Using LDA in GPAW, I calculate the band gap of one candidate at a time, looking among 10 crystals of two elements for a value of 1.53 eV within 0.20 eV. The geometries come from an earlier relaxation with r2SCAN. Known values of the mean atomic mass for the candidates:

| candidate | structure | mean atomic mass (u) |
|---|---|---|
| GeO2 | rutile | 35 |
| GaIr | Pnma | 131 |
| Au8S | F-43m | 179 |
| AlN | P4_2/mnm | 20 |
| SiO2 | Cc | 20 |
| V2In | I4/mmm | 72 |
| Mg2Si | antifluorite | 26 |
| MgTe | wurtzite | 76 |
| TiCo | WC type | 53 |
| BeSe | rock salt | 44 |

Guide for the choice: in earlier results for crystals of two elements, crystals with a higher mean atomic mass have mostly had a smaller band gap.

My first run is for GaIr. The band gap is 0.00 eV. Since the value falls short, I move to a lower mean atomic mass and choose V2In (72 u). The result is 0.00 eV. That is too low, so I turn to a crystal with a lower mean atomic mass: GeO2, at 35 u. It gives 1.58 eV. The result is close enough to 1.53 eV. I take this crystal as the answer.